Searching crystals that contain oxygen for a chosen refractive index at 589 nm with excitons

The target is a refractive index at 589 nm with excitons of 1.940, within 0.040, and the candidates are 12 crystals that contain oxygen. Calculations with G0W0+BSE in VASP are run for one of them at a time. Before these calculations, the structures had been relaxed with a different method, HSE06.

The table below lists the known mean atomic mass of each candidate.

| candidate | structure | mean atomic mass (u) |
|---|---|---|
| Ca2SnO4 | I4/mmm | 38 |
| Sc3In3WO12 | R3 | 45 |
| PbTiO3 | P4mm | 61 |
| TiO2 | P6_3/mmc | 27 |
| Sr2HfTiO6 | I4/m | 50 |
| YBiO3 | P3m1 | 69 |
| NbTlO4 | P2/c | 60 |
| LiTaO3 | R3c | 47 |
| TiSi3O8 | P3m1 | 22 |
| BaHfAl2O6 | R32 | 47 |
| Na3LiC2O6 | P-6m2 | 16 |
| Ca2HfO4 | I4/mmm | 46 |

In earlier results for crystals that contain oxygen, the mean atomic mass and the refractive index at 589 nm with excitons mostly rise together: a higher mean atomic mass tends to come with a higher refractive index at 589 nm with excitons. This informs which candidate we take.

Our first choice is YBiO3. The result is 2.461. Since the value is too high, we pick a candidate with a lower mean atomic mass. That is Sc3In3WO12, at 45 u, which yields 2.283. The result exceeds the target. Next comes TiO2, with a lower mean atomic mass of 27 u, and it gives 1.788. A straight line through the last two results puts the target at a mean atomic mass of about 33 u. Of the remaining candidates, Ca2SnO4 comes nearest (38 u), and it gives 1.929. The search is complete after four runs, since this crystal meets the requirement.